Target: an ionisation energy of 8.4 eV, within 0.2 eV. The candidates are 11 films with (110) faces. Their ionisation energy is calculated one by one with r2SCAN in VASP 6.6.1.

The band gap of every candidate is known from earlier calculations. It is listed below.

| candidate | crystal structure | film | band gap (eV) |
|---|---|---|---|
| Nb2O5(110) | C2/m | 11.0 Å | 2.770 |
| SnSiO4(110) | C222_1 | 15.3 Å | 3.263 |
| Ba2S3(110) | I4_1md | 6.2 Å | 2.047 |
| SrCl2(110) | fluorite | 7.3 Å | 5.100 |
| Cs2IBr(110) | P4/mmm | 15.5 Å | 4.359 |
| CdSiBi2(110) | I-42d | 11.5 Å | 0.277 |
| SnTe(110) | rock salt | 4.5 Å | 1.017 |
| SiC(110) | zinc blende | 7.7 Å, H-capped | 2.446 |
| CdGeAs2(110) | I-42d | 4.3 Å | 1.143 |
| SiGeO4(110) | I4_1md | 8.6 Å | 3.758 |
| MgZn4O5(110) | I4/mmm | 8.5 Å | 1.682 |

Earlier results for films with (110) faces show a trend. Those with a larger band gap mostly have a higher ionisation energy. This guides the choice. The rule applies only to films with (110) faces.

The first candidate is SiGeO4(110). Its ionisation energy comes out at 8.9 eV. Too high. The next pick is SnSiO4(110), whose band gap is smaller, at 3.263 eV. The result is 8.7 eV. Drawn straight through the last two results, the line meets the target near 2.521 eV in band gap. SiC(110) comes nearest of the rest, at 2.446 eV. The value is 5.3 eV. The last two results suggest, on a straight line, a band gap of about 3.191 eV. The nearest candidate still open is Nb2O5(110) (2.770 eV). Its result is 7.0 eV. No crystal was found. By the guiding rule, the band gap should lie between 2.770 eV and 3.263 eV. None of the remaining candidates has a band gap in that window. The nearest value was 8.7 eV, for SnSiO4(110). The target was 8.4 eV.